Using PBEsol in ABINIT, runs at several settings of the pressure are made until the volume per atom of LiBC (P6_3/mmc) lies within 0.1 Å³ of 6.9 Å³. The available settings are limited to 0, 3, 6 and 12 GPa.

The search begins at 0 GPa, with a result of 7.5 Å³. So far the value is too high. The next setting, 3 GPa, is chosen on the side indicated by the fact that pressure lowers the volume per atom, and it gives 7.4 Å³. The value moved toward the target without reaching it. A run further on, at 12 GPa, gives 6.9 Å³. At 12 GPa, with 6.9 Å³, the result lies within the tolerance, and the search ends after three runs.